# Screening crystals that contain oxygen by density

There are 10 crystals that contain oxygen to choose from. We want one with a density of 5.4 g/cm³, give or take 0.1 g/cm³. We calculate one candidate at a time with PET-MAD-S 1.6 in UPET. We already know the mean atomic mass for all candidates. The table shows these values.

| candidate | structure | mean atomic mass (u) |
|---|---|---|
| CrMoO6 | Cmmm | 30 |
| Y2GaInO6 | R3 | 46 |
| ZrHfTi2O8 | Cm | 41 |
| MoPb2O5 | C2/m | 74 |
| BaZrO2 | R3m | 65 |
| Sr2TeO | R-3m | 80 |
| LaZnSbO | P4/nmm | 86 |
| HfSnO4 | F-43m | 60 |
| TaPO5 | P4/nmm | 42 |
| BPO4 | P1 | 18 |

The choice was guided by earlier results for crystals that contain oxygen. In that group, those with a higher mean atomic mass mostly have a higher density.

1. First we calculate CrMoO6. It gives 3.7 g/cm³.
2. This is too low. So we pick a crystal with a higher mean atomic mass: HfSnO4, with 60 u. It gives 3.4 g/cm³.
3. With HfSnO4, we got further from the target. This does not fit the rule of thumb. The mean atomic mass is only part of the story. The search continues. Since the result is too low, we look for a higher mean atomic mass. LaZnSbO has 86 u. Its result is 6.6 g/cm³.
4. A linear estimate from the last two results gives a mean atomic mass of about 76 u. MoPb2O5 is the closest of the remaining candidates, with 74 u. It gives 7.0 g/cm³.
5. For MoPb2O5, the result went the wrong way. The rule of thumb does not hold here. The mean atomic mass alone does not decide the result. The search goes on. Since the result is too high, we look for a lower mean atomic mass. BaZrO2 has 65 u. Its result is 5.4 g/cm³.

This is within the tolerance. So this crystal is the one, found after five runs.